We want to find, among 11 crystals that contain silicon, one whose width of the top valence band is 0.6 eV to within 0.1 eV. Each candidate is calculated in turn with PBEsol in the unnamed code. The table below collects the shortest interatomic distance for every candidate, taken from earlier calculations.

| candidate | structure | shortest distance (Å) |
|---|---|---|
| SiC | Pnma | 1.830 |
| SiO2 | I4/mmm | 1.607 |
| SiSe2 | Ibam | 2.289 |
| SiC | wurtzite | 1.883 |
| Si3N4 | P6_3/m | 1.733 |
| Mg2Si | Fm-3m | 2.739 |
| SiO2 | rutile | 1.765 |
| SiO2 | P3_121 | 1.620 |
| SiO2 | P4_32_12 | 1.619 |
| CdSiP2 | chalcopyrite | 2.255 |
| SiC | Pm-3n | 1.885 |

Earlier results for crystals that contain silicon show that those with a larger shortest interatomic distance mostly have a larger width of the top valence band, and this guides which candidate to try next. For Si3N4, the first candidate, the calculation yields 1.4 eV. That is too high, so a crystal with a smaller shortest interatomic distance is next: SiO2 (I4/mmm), whose shortest interatomic distance is 1.607 Å. It gives 0.4 eV. From a straight line through the previous two points, the target should correspond to a shortest interatomic distance near 1.632 Å. SiO2 (P3_121), with 1.620 Å, is the closest candidate left and comes out at 0.6 eV. Since the result agrees with the target value, 0.6 eV, within the tolerance, this is the crystal we wanted.